## Selecting from films that contain silicon by ionisation energy

Among 13 films that contain silicon, which one has an ionisation energy of 8.887 eV, within 0.090 eV? To answer this, we calculate the ionisation energy with r2SCAN in GPAW 26.7.0, one candidate after another. Before these calculations, all structures were relaxed with PBEsol. Earlier calculations give the band gap for every candidate. The following table lists them.

```
candidate       crystal structure                               film  band gap (eV)
Si5Sn(11-20)                 P3m1                    4.0 Å, H-capped            2.3
TiSiO4(001)                  P2/c                              8.9 Å            2.1
SiGe(11-20)              wurtzite                    3.9 Å, H-capped            3.3
SiGe3Sn2(100)                Imm2                    4.2 Å, H-capped            1.4
SiGe2C(11-20)                P3m1                              7.1 Å            0.3
Si4Cl(111)                      –  13 Å, H-capped, Cl at the surface            1.1
SiO2(0001)                 P3_221                              7.3 Å            4.3
Si4F(111)                       –   13 Å, H-capped, F at the surface            1.0
Si5Ge(010)                   Imm2                    5.8 Å, H-capped            1.7
Si3Sn(010)                   Fmm2                   19.2 Å, H-capped            0.6
BaAlSiH(11-20)               P3m1                             10.8 Å            0.7
Si2Ge5C(11-20)               P3m1                              7.5 Å            0.6
Si4Br(111)                      –  13 Å, H-capped, Br at the surface            1.0
```

Earlier results for films that contain silicon show a pattern. Those with a larger band gap mostly have a higher ionisation energy. This guides the choice of candidates. The starting candidate is TiSiO4(001). The value obtained is 6.211 eV. The value is too low. A larger band gap is called for, so SiO2(0001) comes next (4.3 eV). The result is 8.841 eV. This is the crystal we were looking for.